Finding the biaxial strain in the (010) plane that sets the density of Ni3Sn2Bi2 (C2/m)

At which biaxial strain in the (010) plane does the density of Ni3Sn2Bi2 (C2/m) reach 10.337 g/cm³, within 0.020 g/cm³? Calculations with r2SCAN in the unnamed plane-wave code answer this. Only the values -3, -2, -1 and 0 % can be sampled in the calculations.

A first run at 0 % yields 10.225 g/cm³. The last value was too low. It is known that stretching a crystal usually lowers its density. This points to -2 % as the next setting. The run gave 10.440 g/cm³. From a straight line through the last two points, the target lies at about -1.0 %. The run at -1 % gives 10.330 g/cm³. This value is close enough to the target. The search is complete after three runs.

The table below lists all runs in the order in which they were made.

```
strain (%)  density (g/cm³)
0                    10.225
-2                   10.440
-1                   10.330
```